This search targets a lattice parameter c of 3.053 Å (within 0.001 Å) for GeSnO4 (Cmmm), varying the pressure. All runs use PBEsol in VASP 6.6.1. Runs can be performed at 0, 2.5, 5 and 7.5 GPa, but not at any intermediate setting.

A first run at 0 GPa gives 3.060 Å.

The value we have is too high, and pressure usually shortens the lattice parameters. This places the next run at 2.5 GPa, which returns 3.053 Å.

This is within the tolerance, so the search ends here after two runs.